# Ti4AlSiC2 (Pm): setting the lattice parameter c by way of the pressure

We want the pressure at which Ti4AlSiC2 (Pm) has a lattice parameter c of 7.207 Å, give or take 0.010 Å. To find it we run PBEsol calculations with VASP 6.6.1. Now, runs can be done at 0, 5, 10, 15 and 20 GPa, but not at any other setting.

Beginning at 0 GPa, the result is 7.434 Å. The value so far is too high, and since pressure usually shortens the lattice parameters, the next setting to try is 5 GPa, which gives 7.346 Å.

Following a straight line through the last two results lands us near 12.9 GPa. Running at the closest setting, 15 GPa, we get 7.207 Å. That is close enough, and with three runs made the search is finished.